The target is a mean nearest-neighbour distance of 3.0552 Å for Bi (R-3m), with a tolerance of 0.0080 Å. The setting varied is the share of Bi replaced by Sb. Each run uses HSE06 in the unnamed code. Runs were possible only at the settings 0, 12.5, 50, 87.5 and 100 %.

At 87.5 %, the calculation yields 2.9133 Å. This undershoots the target. To learn which way to move, we try 50 %. The result is 2.9853 Å. A linear estimate from the last two points puts the target near 14 %. We run at 12.5 %, the closest setting available. The result is 3.0172 Å. The target has not yet been reached in this direction. We go on to 0 %. The result is 3.0567 Å. The result is within the tolerance. No further runs are needed.